We look for a crystal with a density of 3.208 g/cm³, within 0.080 g/cm³. There are 10 crystals of space group I-4m2 that contain phosphorus to choose from. Each candidate is calculated on its own, with SevenNet-0 in SevenNet. The table below lists the known mean atomic mass of each candidate.

```
candidate  mean atomic mass (u)
In5AsP4                    77.3
Ga5AsP4                    54.7
In5Sb2P3                   91.1
Al3Sb2P                    59.2
BaNbMnP2                   69.4
Al3As2P                    43.6
In2BAs2P                   70.2
Al2In3P5                   55.3
AlIn2P3                    58.3
Al5AsP4                    33.4
```

For crystals of space group I-4m2 that contain phosphorus, earlier results show that a higher mean atomic mass mostly goes with a higher density. We use this to pick the next candidate.

The first candidate is Al2In3P5. The calculation gives 3.840 g/cm³.

This is too high. So we pick a crystal with a lower mean atomic mass: Al3As2P, with 43.6 u. It gives 3.213 g/cm³.

This is the crystal we were looking for.